### AlB3N4 (C2/m): setting the lattice parameter a by pressure

For AlB3N4 (C2/m), the question is which pressure gives a lattice parameter a of 24.75 Å, to within 0.10 Å. It is answered with PBE+D3(BJ) calculations in VASP 6.6.1. Only the following settings can be calculated: 0, 2, 4 and 6 GPa.

At 0 GPa, the first result is 26.72 Å.

4 GPa is chosen next because the value is too high and pressure usually shortens the lattice parameters. It gives 24.70 Å.

The result is close enough to the target, and no further runs are needed.